The goal is to find, among 12 crystals that contain tin, one with a longitudinal speed of sound of 3.46 km/s ± 0.10 km/s. Each candidate is calculated with MACE-MPA-0 in MACE. The volume per atom of each candidate is known from earlier calculations:

```
candidate             volume per atom (Å³)
Ni3Sn3Bi (Cm)                        19.10
Al4SiSnO10 (Amm2)                    10.39
Li2ZnSnS4 (I-4)                      21.83
Y4Hf3SnO14 (R-3m)                    13.20
HfSnO4 (Cmmm)                        12.69
Zn2SnO4 (spinel)                     11.97
CdSi2SnO7 (C2)                       12.37
Cu4Hg2GeSnSe8 (Amm2)                 24.82
Ba3Nb2SnO9 (P4/mmm)                  14.58
ZnCdSn2Sb4 (Aem2)                    34.17
Ge3Sn2Te5 (C2/m)                     29.21
SrCaSn2O6 (P4/mmm)                   13.67
```

In earlier results for crystals that contain tin, the longitudinal speed of sound is mostly lower where the volume per atom is larger. The search relies on this within these crystals.

Starting with HfSnO4, we obtain a longitudinal speed of sound of 6.28 km/s. Too high. The next candidate, Cu4Hg2GeSnSe8, has a larger volume per atom of 24.82 Å³ and gives 3.49 km/s. This crystal matches the target of 3.46 km/s, and the search ends after two runs.